### Sb2Te2S (R3m): solving for the pressure at a given density

The task is to find the pressure that puts the density of Sb2Te2S (R3m) at 6.529 g/cm³, with a tolerance of 0.040 g/cm³. We calculate with PET-OMat-S+D3(BJ), using UPET 0.3.1. The available settings are 0, 1.5, 3 and 6 GPa. There are no runs at any other setting.

We start at 0 GPa. That gives 6.076 g/cm³.

We know that pressure raises the density. With the current value too low, that points to 3 GPa, and the run there gives 6.506 g/cm³. That is close enough to 6.529 g/cm³, within the tolerance, so the search ends after two runs.